The target is a band gap of 2.42 eV for AlGa3O6 (Cm), to within 0.01 eV. Runs with PBE in Quantum ESPRESSO at different values of the biaxial strain in the (100) plane are used to locate it. The calculations are restricted to the following settings: -0.5, 0, +0.5 and +1 %.

At -0.5 %, the starting point, the result is 2.49 eV. Since the value from the first run is too high and that run already used the end of the range, every remaining candidate lies on one side. The next candidate, +0.5 %, gives 2.43 eV. The search is therefore complete after two runs.